The target is a Fermi velocity of 4.32 ×10⁵ m/s for Mn2ZnAu (P4/mmm), with a tolerance of 0.01 ×10⁵ m/s. The setting to be varied is the strain along [110] under uniaxial stress. All runs use PBE in GPAW. Runs are possible at 0, +0.75, +1.5 and +2.25 %, and at no other setting.

The search starts at 0 %, which gives 4.40 ×10⁵ m/s.
The value from the first run is too high. That run used the outermost setting, so nothing lies further in that direction. We therefore turn to +1.5 %, and obtain 4.33 ×10⁵ m/s.
The result is close enough to 4.32 ×10⁵ m/s. The search is complete after two runs.